# Looking through films with (11-20) faces for the right maximum atomic spin moment

Among 15 films with (11-20) faces, we looked for a crystal whose maximum atomic spin moment came to 0.9 μB, to within 0.1 μB, running PBEsol in GPAW for one candidate at a time. The table below gave the density of states near the Fermi level for every candidate, taken from earlier calculations.

```
candidate,crystal structure,film,DOS within 0.2 eV of the Fermi level (states/eV per atom)
CoCu(11-20),R-3m,4.9 Å,0.998
MnCdTe2(11-20),P-3m1,6.2 Å,0.430
CrFeTeSe(11-20),P3m1,7.7 Å,0.802
NiPd(11-20),R-3m,8.0 Å,1.633
MnZnO2(11-20),P-6m2,5.3 Å,0.185
MnSiSb2(11-20),P3m1,4.0 Å,0.307
FeNiPt(11-20),P3m1,4.0 Å,1.131
MnAsO3(11-20),R3m,5.5 Å,0.084
ZnCrTe2(11-20),R-3m,7.9 Å,0.431
AlCoRh(11-20),P3m1,5.4 Å,1.269
TiCrSb2(11-20),P-3m1,8.1 Å,0.648
Ba3Ni3Br4F14(11-20),–,"11 Å, Br at the surface",0.529
SrMn2P2(11-20),P-3m1,5.7 Å,0.662
V2Te2S(11-20),P-6m2,5.6 Å,0.625
MnCdSeS(11-20),R3m,7.6 Å,0.188
```

Among films with (11-20) faces, earlier results showed a higher density of states near the Fermi level mostly going with a smaller maximum atomic spin moment, and that guided which candidate we picked.

Our first calculation was for MnCdTe2(11-20) and gave a maximum atomic spin moment of 4.1 μB. To bring the value down, the next pick had a higher density of states near the Fermi level. It was NiPd(11-20), whose density of states near the Fermi level was 1.633 states/eV per atom, and the result was 0.9 μB. That matched the target of 0.9 μB, and the search ended after two runs.